### Ti3AlC2 (P6_3/mmc): biaxial strain in the (0001) plane required for a given mean nearest-neighbour distance

For Ti3AlC2 (P6_3/mmc), which biaxial strain in the (0001) plane gives a mean nearest-neighbour distance of 2.2117 Å within 0.0009 Å? Calculations with PBEsol in SIESTA 5.4.2 decide. Only the settings -1, -0.5, 0, +0.5 and +1 % are available for calculation.

The first run is at +1 % and gives 2.2308 Å.

It is known that stretching a crystal usually moves its atoms apart. With the value too high, the search moves to +0.5 %, which gives 2.2261 Å.

A straight line through the last two runs reaches the target at about −1.03 %. The nearest available setting is −1 %, which gives 2.2123 Å.

This is within the tolerance, and the search ends.